Goal: an effective electron mass of 0.29 mₑ, to within 0.02 mₑ. The candidates are 12 crystals of space group R3m. r2SCAN calculations in the unnamed plane-wave code are run for one at a time.

The band gap of every candidate is known from earlier calculations. Here they are.

```
candidate    band gap (eV)
Zn3BeSeS3             2.94
MnInAsSe              0.48
Si7Ge3                0.74
ZnSiN2                1.16
BaMgTi2O6             3.00
ScInCdO4              1.73
KTaO3                 2.66
AlGa4As5              1.13
Zn2Cd3Se2S3           1.21
KBrO3                 4.20
Al3InSb2P2            0.90
Y2ScAlN4              0.64
```

Among crystals of space group R3m, a larger band gap mostly goes with a larger effective electron mass. Earlier results show this. We use it to pick the next candidate.

For KTaO3, the first candidate, the calculation gives 0.43 mₑ.

The value is above the target. Next is Zn2Cd3Se2S3, with a smaller band gap of 1.21 eV. It gives 0.14 mₑ.

By a straight line through the last two points, the target needs a band gap near 1.96 eV. ScInCdO4 is closest, at 1.73 eV, and gives 0.28 mₑ.

Close enough. This is the crystal with a result near 0.29 mₑ, and no more candidates are needed.